We sought, among 10 crystals that contain bromine, a crystal with a band gap of 0.8 eV to within 0.2 eV. Candidates were calculated one after another with MS2 using GPAW. Prior to these calculations, the geometries were relaxed with PBEsol. The mean atomic mass of each candidate is already known and is listed below.

```
candidate   structure  mean atomic mass (u)
K3IBr2          P-6m2                  67.3
Ca2BrCl3           Pm                  44.4
CaBrCl           P2/m                  51.8
Cs2SnI3Br3       Fmm2                 111.7
CaBr2            Pnnm                  66.6
RbZnBr3      P6_3/mmc                  78.1
NaAgBrCl          R3m                  61.6
CsRbZn2Br6      P-6m2                  82.9
Ca2Br3Cl           Pm                  59.2
Cu2BrCl          Amm2                  60.6
```

Earlier results establish a tendency within crystals that contain bromine: those with a higher mean atomic mass mostly have a smaller band gap. The candidates were chosen with this in mind.

For CsRbZn2Br6, the first candidate, the calculation yields 3.6 eV.

With the value above the target, the search moved to Cs2SnI3Br3, a crystal with a higher mean atomic mass (111.7 u), which gives 0.7 eV.

This crystal thus satisfies the target of 0.8 eV within the tolerance and is the one sought.